**The biaxial strain in the (001) plane that gives Na2Li4HgPb (P4/mmm) a chosen density**

Runs with PET-OMAD-S in UPET 0.3.1 search for the biaxial strain in the (001) plane that brings the density of Na2Li4HgPb (P4/mmm) to 4.94 g/cm³, within 0.01 g/cm³. The available settings are -0.8, 0, +0.8 and +1.6 %, and nothing in between can be run.

Run one: 0 %, giving 4.90 g/cm³.
Current value: too low. It is known that stretching a crystal usually lowers its density. Accordingly, -0.8 % comes next and gives 4.94 g/cm³.
Close enough to 4.94 g/cm³. The search stops after two runs.